## Finding a target Young's modulus among crystals with the bcc structure

Target: a Young's modulus of 14 GPa ± 3 GPa, among 9 crystals with the bcc structure. Each Young's modulus is calculated individually with SevenNet-0 in SevenNet. The table lists the mean nearest-neighbour distance of each candidate, taken from earlier calculations.

| candidate | mean nearest-neighbour distance (Å) |
|---|---|
| K | 4.6167 |
| Na | 3.6415 |
| Sb | 3.2772 |
| Ti | 2.8163 |
| Li | 2.9689 |
| W | 2.7627 |
| Ta | 2.8755 |
| Mo | 2.7430 |
| Fe | 2.4644 |

The choice of candidate follows a trend seen in earlier results for crystals with the bcc structure: a larger mean nearest-neighbour distance mostly comes with a lower Young's modulus.

1. First, W is calculated, giving a Young's modulus of 91 GPa.
2. Too high. The next candidate, Na, has a larger mean nearest-neighbour distance of 3.6415 Å and gives 6 GPa.
3. Since the value is too low, we choose Li, whose mean nearest-neighbour distance is smaller at 2.9689 Å. The result is 14 GPa.

With this result, the sought crystal is found and the search is complete.